For Si3GeSn2 (Imm2), the biaxial strain in the (001) plane required for a volume per atom of 24.77 Å³ within 0.06 Å³ is located by successive r2SCAN runs in VASP. Calculations are available only at the following settings: -2, -1, 0, +1 and +2 %.

The first setting, +2 %, yields 25.54 Å³. It is known that stretching a crystal usually gives it more volume. As the value so far is too high, the search moves to 0 %, which gives 24.95 Å³.

From a straight line through the last two runs, the target lies at about −0.6 %. The run at −1 %, the closest available setting, gives 24.65 Å³. No setting meets the tolerance. The target of 24.77 Å³ lies between the results for −1 % and 0 %, which are neighbouring settings, but neither result is close enough. The closest is −1 %, at 24.65 Å³. Linear interpolation between the two places the target at about −0.6 %.